### Finding the biaxial strain in the (0001) plane that gives RbAuC2N2 (R-3) a target volume per atom

Question: at which biaxial strain in the (0001) plane does the volume per atom of RbAuC2N2 (R-3) reach 27.0 Å³, within 0.1 Å³? Calculations with PBE in VASP 6.6.1 answer it. Runs are possible only at -1.6, -0.8, 0, +0.8 and +1.6 %.

First run at 0 %: 27.3 Å³. The current result is too high. This points to -1.6 %, because stretching a crystal usually gives it more volume, and the run at -1.6 % gives 26.7 Å³. Drawing a straight line through the last two results puts the target near -0.80 %. The closest available setting is -0.8 %, which gives 27.0 Å³. This meets the target of 27.0 Å³ within tolerance, and no further runs are needed.